# Finding the biaxial strain in the (001) plane that gives Si2GeC (Pm) a chosen mean nearest-neighbour distance

For Si2GeC (Pm), we look for the biaxial strain in the (001) plane at which the mean nearest-neighbour distance comes to 2.024 Å, within 0.001 Å. Each run is a calculation with PBE in CP2K. Calculations are available only at the following settings: -2.25, -1.5, -0.75 and 0 %.

We start at 0 % and obtain 2.037 Å.

The value so far is too high. Since stretching a crystal usually moves its atoms apart, the next setting should lie on the side this indicates, so we try -1.5 %. It gives 2.026 Å.

The last step went the right way but not far enough, so the next run is at -2.25 %, further on. It gives 2.021 Å.

Since -2.25 % and -1.5 % are adjacent settings and their results bracket 2.024 Å without either being close enough, no setting satisfies the target. The best we can do is -1.5 %, which gives 2.026 Å. A straight line through the two results crosses the target near -1.80 %.